## Control of the density of RbW2O6 (Fd-3m) by the biaxial strain in the (001) plane

For RbW2O6 (Fd-3m), we search for the biaxial strain in the (001) plane that gives a density of 6.799 g/cm³, within 0.010 g/cm³, using LDA as implemented in Quantum ESPRESSO 7.5. We compute this quantity only at -1.6, -0.8, 0, +0.8 and +1.6 %.

We start at +0.8 % and obtain 6.730 g/cm³.

With the current value too low, we turn to 0 %, because stretching a crystal usually lowers its density. This run yields 6.797 g/cm³. With this value inside the tolerance around the target of 6.799 g/cm³, the search concludes.